## Locating a crystal with a given mean nearest-neighbour distance among crystals of space group Immm

Here, 12 crystals of space group Immm are candidates. One of them should have a mean nearest-neighbour distance of 2.27 Å, within 0.03 Å. The candidates are calculated one by one with RPBE, using SIESTA. Known values of mean atomic mass are given for all candidates in the following table.

<table>
<tr><th>candidate</th><th>mean atomic mass (u)</th></tr>
<tr><td>La3Sn2N3O4</td><td>63.35</td></tr>
<tr><td>HfTi4N5</td><td>44.00</td></tr>
<tr><td>HfTi2N3</td><td>52.71</td></tr>
<tr><td>HfTi3O8</td><td>37.51</td></tr>
<tr><td>Cd7Se5S2</td><td>88.99</td></tr>
<tr><td>HfSi2SnO8</td><td>40.11</td></tr>
<tr><td>Al2Ni</td><td>37.55</td></tr>
<tr><td>Sc2InN3</td><td>41.13</td></tr>
<tr><td>ZrSi2SnO8</td><td>32.84</td></tr>
<tr><td>ZrHfSi2O8</td><td>37.82</td></tr>
<tr><td>Li2PdO2</td><td>30.46</td></tr>
<tr><td>HfTiSi2O8</td><td>34.21</td></tr>
</table>

The choice is guided by earlier results for crystals of space group Immm. In these, a higher mean atomic mass mostly went with a larger mean nearest-neighbour distance.

For HfTi3O8, taken first, a mean nearest-neighbour distance of 1.98 Å is found. The value is too low. The next candidate, HfTi2N3, has a higher mean atomic mass (52.71 u). For it, 2.16 Å is obtained. The target is placed at a mean atomic mass of about 62.00 u by a straight line. The nearest candidate left is La3Sn2N3O4, with 63.35 u. It gives 2.25 Å. This crystal meets the requirement. The search is finished after three runs.